Finding the strain along [001] under uniaxial stress that gives TiGe2O6 (C2) a target density

Problem: find the strain along [001] under uniaxial stress for which the density of TiGe2O6 (C2) is 3.479 g/cm³, within 0.008 g/cm³. Method: calculations with PBEsol, carried out in VASP. Runs are possible at -3, -1.5, 0, +1.5 and +3 % and at no other setting.

We start at 0 %. The result is 3.503 g/cm³. The value so far is too high. Since stretching a crystal usually lowers its density, the next setting to try is +3 %, which gives 3.430 g/cm³. A linear estimate based on the last two runs gives about +1.0 %. Running at the nearest setting, +1.5 %, yields 3.465 g/cm³. The search ends without a match. The results for 0 % and +1.5 %, which sit next to each other among the available settings, lie on either side of 3.479 g/cm³, and neither is within the tolerance. The best of them is +1.5 % with 3.465 g/cm³. A straight line between them meets the target near +0.9 %.